Which of 13 crystals that contain germanium has a minimum direct gap of 3.5 eV, within a tolerance of 0.1 eV? To answer this, the minimum direct gap is computed for each candidate in turn with r2SCAN in the unnamed plane-wave code. Structural relaxation preceded these calculations and was performed with PBE.

The candidates and their known values of the mean atomic mass are presented in the following table.

| candidate | structure | mean atomic mass (u) |
|---|---|---|
| SiGe | R-3m | 50.36 |
| ZrHfGe2O8 | Cm | 45.25 |
| Zn6GeO7 | C2/m | 41.21 |
| Si9Ge5 | R3m | 43.99 |
| Ge3N4 | P31c | 39.13 |
| Zr2SiGeO8 | Cmmm | 34.26 |
| Si6GeC7 | R3m | 23.23 |
| Y2SiGeO7 | Cm | 35.50 |
| Si3Ge3N8 | P-6 | 29.59 |
| Si3Ge3N8 | Imm2 | 29.59 |
| Mg3CdGe4O8 | Pm | 37.74 |
| HfGe5N8 | Pm | 46.69 |
| GeSnBi2Sb2Te8 | P2 | 133.83 |

In crystals that contain germanium, a higher mean atomic mass has usually been associated with a smaller minimum direct gap. This observation, limited to crystals that contain germanium, guides the order in which candidates are examined.

The search begins with Mg3CdGe4O8, for which the calculation gives 1.8 eV.

Since the value falls short of the target, the search turns to a crystal with a lower mean atomic mass, namely Si6GeC7 (23.23 u). The result is 3.5 eV.

This crystal thus satisfies the condition of the search, which ends here.